The aim is to find which of 14 crystals of space group R3m has a Young's modulus of 400.6 GPa, within 10.0 GPa. The Young's modulus is calculated for one candidate at a time with PBEsol in the unnamed plane-wave code.

The following table gives the volume per atom of every candidate. These values come from earlier calculations.

| candidate | volume per atom (Å³) |
|---|---|
| CsClO3 | 19.508 |
| VMoC2 | 11.809 |
| Ge11Sn3 | 25.335 |
| MgGaInSe4 | 25.257 |
| Mg2TeSe | 29.594 |
| Mg2Zn5Te6S | 28.030 |
| Ga7Sb6As | 27.696 |
| RbLiTaNbO6 | 12.818 |
| TiWN | 11.902 |
| HfVMoC2 | 11.803 |
| TiAlCN | 9.326 |
| Zr2CoAuSn2 | 20.267 |
| AlGa4As2P3 | 21.169 |
| TiSi8SnC10 | 11.103 |

For crystals of space group R3m, earlier results indicate that the Young's modulus is mostly lower when the volume per atom is larger. This rule guided the next choice.

1. The first calculation is for Mg2TeSe and gives 35.6 GPa.
2. Because the result is too low, TiAlCN is calculated next, as its volume per atom of 9.326 Å³ is smaller. It gives 406.6 GPa.

With this result the search is complete: this crystal is the one required.